### Locating a prescribed estimated Vickers hardness within crystals that contain antimony

The task is to find a crystal with an estimated Vickers hardness of 4.96 GPa, within 0.10 GPa, among 10 crystals that contain antimony. Each candidate is calculated separately with PET-OMAD-S in UPET 0.3.1.

The table below lists the volume per atom of each candidate, as known from earlier calculations.

| candidate | structure | volume per atom (Å³) |
|---|---|---|
| B3SbAsP | Imm2 | 14.2 |
| Al2In2SbP3 | Cmm2 | 24.8 |
| GaSb | R-3m | 28.8 |
| In4Sb3As | P-43m | 32.9 |
| GaIn3Sb2AsP | Pmm2 | 29.0 |
| In3Sb2As | I-4m2 | 32.4 |
| AlGa3SbP3 | R3m | 22.1 |
| Al4SbP3 | P-43m | 22.4 |
| Ga7Sb3As3P | P1 | 24.6 |
| In3SbAsP | P3m1 | 29.2 |

Among crystals that contain antimony, a larger volume per atom has in earlier results mostly gone together with a lower estimated Vickers hardness. The search draws on this tendency. A first calculation for Al4SbP3 gives an estimated Vickers hardness of 5.54 GPa. The next candidate, Ga7Sb3As3P, has a larger volume per atom of 24.6 Å³, since the last result was too high. It gives 5.23 GPa. A straight line through the last two results puts the target at a volume per atom of about 26.5 Å³. Among the remaining candidates, Al2In2SbP3 comes nearest with 24.8 Å³, and it gives 4.58 GPa. The search ends without a match. On the results so far and the rule that guided the search, the wanted crystal should have a volume per atom between 24.6 Å³ and 24.8 Å³. None of the untried candidates lies in that range. The closest result was that of Ga7Sb3As3P, at 5.23 GPa.